Using UPET with PET-OMat-S, the density was computed candidate by candidate to find which of 12 crystals of space group C2/m that contain nitrogen comes to 7.1 g/cm³ within 0.2 g/cm³. For each candidate, the known mean atomic mass is given in the following table.

| candidate | mean atomic mass (u) |
|---|---|
| YSc3In2N6 | 45 |
| TaMo5N6 | 62 |
| ZrHfN2 | 74 |
| LiN3 | 12 |
| Zr5HfN6 | 60 |
| ZrHf2Sn3N8 | 65 |
| ZrW3N4 | 87 |
| Y3In4N7 | 59 |
| WMo7N8 | 60 |
| ScAlGa6N8 | 38 |
| ScAl6GaN8 | 24 |
| AlGa3In2N6 | 46 |

For crystals of space group C2/m that contain nitrogen, earlier results indicate that the density is mostly higher where the mean atomic mass is higher. This relation was used to choose candidates.

For ZrHf2Sn3N8, the first candidate, the result is 8.0 g/cm³. As the value is above the target, Y3In4N7 is chosen next for its lower mean atomic mass of 59 u, and it gives 7.1 g/cm³. Hence this crystal is the one being looked for, and no further candidates need to be examined.